The task is to find the share of Al replaced by Ti at which Al2O3 (R-3c) has a mean nearest-neighbour distance of 1.919 Å, within 0.007 Å. Calculations with SevenNet-0, run in SevenNet 0.13.0, provide the answer. The available runs cover 0, 25, 50, 75 and 100 % and nothing in between.

The search opens at 100 %, where the result is 2.023 Å. An extreme setting was tried first, and the result was too high. The settings on the far side of it do not exist, so the search turns to 75 %. This run gives 1.954 Å.

Since the last step helped but fell short, the next run is at 50 %, further in the same direction. It returns 1.917 Å. The value meets the target of 1.919 Å within the tolerance. The search is complete after three runs. Between the runs, interpolation puts the exact value of 1.919 Å at about 51.4 %.

Listed below, in order of execution, are the runs that the text has just walked through.

```
share replaced (%)  mean nearest-neighbour distance (Å)
100                                               2.023
75                                                1.954
50                                                1.917
```